# Selecting one of the crystals with the rock-salt structure by longitudinal speed of sound

This section records a search among 10 crystals with the rock-salt structure for one with a longitudinal speed of sound of 5.227 km/s, within 0.100 km/s. Each candidate was calculated in turn with CHGNet 0.3.0 in the chgnet package.

The known mean atomic mass of the candidates is as follows.

```
candidate  mean atomic mass (u)
TiC                        29.9
HgS                       116.3
CrN                        33.0
LaS                        85.5
TiN                        30.9
SiGe                       50.4
ZnO                        40.7
ZnS                        48.7
VN                         32.5
GeC                        42.3
```

For crystals with the rock-salt structure, earlier results indicate that a higher mean atomic mass mostly goes with a smaller value of longitudinal speed of sound, and I chose the candidates with this in mind.

The first candidate is GeC, and its longitudinal speed of sound comes out as 7.732 km/s.

Since the result is too high, the next candidate has a higher mean atomic mass. I chose LaS (85.5 u), which gives 4.351 km/s.

Since the result is too low, the next candidate has a lower mean atomic mass. I chose SiGe (50.4 u), which gives 5.172 km/s.

This crystal is the one I was looking for.